The aim was to find, among 15 films that contain hafnium, one whose ionisation energy is 8.0 eV to within 0.2 eV, calculating candidates one after another with HSE06@PBE in GPAW. All structures were relaxed with PBE before these calculations. Earlier calculations provide the band gap for the candidates, as summarised in the table.

```
candidate,crystal structure,film,band gap (eV)
MgHf2O5(010),Cmcm,10.4 Å,5.199
Y2HfO5(001),Cmcm,5.4 Å,3.988
Ba2HfO4(001),I4/mmm,13.6 Å,4.049
ZrHfO4(001),P2_1/c,5.4 Å,5.234
SrHfCO(11-20),R3m,6.9 Å,1.503
Hf5Se2O8(001),–,"13 Å, Se at the surface",3.363
HfSnS4(110),Imma,7.8 Å,1.705
HfGeO4(100),Cmmm,13.2 Å,2.703
HfZnSb2(11-20),R3m,4.5 Å,1.190
HfCdO3(001),C2/m,21.2 Å,3.975
Sr2ZrHfO6(001),P2_1/c,8.8 Å,5.103
HfO2(100),Pca2_1,13.2 Å,5.949
HfGeTe4(110),Cmc2_1,7.7 Å,0.983
MgHfN2(110),I-42d,5.1 Å,2.239
HfAl2CdO6(11-20),P-3m1,5.1 Å,3.985
```

The choice is guided by earlier results for films that contain hafnium, in which a larger band gap mostly came with a higher ionisation energy.

The search began with HfO2(100), with a result of 8.3 eV. Too high, so a smaller band gap was needed next. ZrHfO4(001), with a band gap of 5.234 eV, yields 7.9 eV. The target, 8.0 eV, is thus matched within the tolerance, and the search ends with this crystal after two runs.